# Finding the share of Se replaced by S that gives InCuSe2 (I-42d) a chosen lattice parameter c

The question is which share of Se replaced by S gives InCuSe2 (I-42d) a lattice parameter c of 11.28 Å, with a tolerance of 0.03 Å. Runs with r2SCAN in the unnamed plane-wave code settle it. The setting must come from the list 0, 25, 50, 75 and 100 %, as these are the only values at which a run is possible.

The first run, at 0 %, gives 11.67 Å. With the first run at the outermost setting and its value too high, all remaining settings lie on a single side. The calculation therefore continues with 50 %, which yields 11.39 Å. The last two runs, joined by a straight line, point to roughly 70 %. We choose 75 %, the nearest available setting, and find 11.27 Å. With this value inside the tolerance, the search stops. It takes three runs in all.